Problem: find a crystal among 9 crystals of space group I-42m that contain sulfur with a density of states near the Fermi level of 0.605 states/eV per atom, within 0.020 states/eV per atom. Method: calculate the density of states near the Fermi level with PBEsol in VASP 6.6.1, candidate by candidate.

The mean nearest-neighbour distance of the candidates, from earlier calculations, is as follows.

```
candidate  mean nearest-neighbour distance (Å)
SrCdPb2S6                               2.5580
Cu2HgSbS4                               2.3448
FeCu2GeS4                               2.2585
MnCu2PbS4                               2.2968
MnCu2PtS4                               2.1923
MnAu2GeS4                               2.3296
Al3GaS4                                 2.4274
Cu3SbS4                                 2.2887
Cu3BiS4                                 2.3011
```

Among crystals of space group I-42m that contain sulfur, a larger mean nearest-neighbour distance mostly goes with a lower density of states near the Fermi level, according to earlier results. We use this to choose the next candidate.

1. The first candidate is MnAu2GeS4, with a density of states near the Fermi level of 0.139 states/eV per atom.
2. Too low. A smaller mean nearest-neighbour distance should help, so the next candidate is MnCu2PtS4, with a mean nearest-neighbour distance of 2.1923 Å. It gives 0.615 states/eV per atom.

This is the crystal we were looking for, so the search ends here.